**Screening crystals of space group C2/m for a target bulk modulus**

The task was to identify which of 13 crystals of space group C2/m has a bulk modulus of 245.64 GPa within 10.00 GPa. The bulk modulus was computed successively for individual candidates with PBEsol in the unnamed code. Earlier calculations provide the volume per atom for all candidates, as summarised below.

| candidate | volume per atom (Å³) |
|---|---|
| CsNa3S2 | 28.369 |
| Ni2BC | 7.983 |
| Ni3Sn2Bi2 | 18.922 |
| Y2Si2S7 | 23.723 |
| Ca2Mg4TeS5 | 20.379 |
| NbRu4Mo | 14.568 |
| Ti2Co3Pt2Ir | 13.022 |
| SnPb3Te4 | 32.845 |
| ZrIn2F6 | 19.081 |
| PbSbS2Br | 27.578 |
| Nb2Mo3 | 16.085 |
| Ta8Nb2C5 | 13.655 |
| Zr2Nb2ReW | 18.568 |

Among crystals of space group C2/m, a larger volume per atom has mostly been found together with a lower bulk modulus in earlier results, and the selection of candidates was guided accordingly.

For CsNa3S2, the first candidate, the calculation yields 17.60 GPa. The value lies below the target. The next candidate, Ta8Nb2C5, has a smaller volume per atom of 13.655 Å³ and gives 264.95 GPa. Fitting a straight line to the last two points, the target corresponds to a volume per atom near 14.804 Å³. NbRu4Mo, at 14.568 Å³, is the nearest candidate left and yields 281.72 GPa. The result for NbRu4Mo runs counter to the rule of thumb, and the volume per atom therefore cannot be the only consideration. With the value above the target, the search moved to Nb2Mo3, a crystal with a larger volume per atom (16.085 Å³), which gives 241.61 GPa. With the tolerance met, this crystal is identified as the one sought.